For Ti6CN5 (P2/m), the biaxial strain in the (001) plane was sought at which the density equals 5.321 g/cm³ to within 0.009 g/cm³, using VASP 6.6.1 with PBEsol. Of all conceivable settings, runs are possible only at 0, +0.8, +1.6 and +2.4 %.

The first setting tested was 0 %, giving 5.436 g/cm³.

As the result is too high and stretching a crystal usually lowers its density, the search was moved accordingly. With +1.6 %, 5.320 g/cm³ was obtained.

With this result inside the tolerance, the search was concluded after two runs.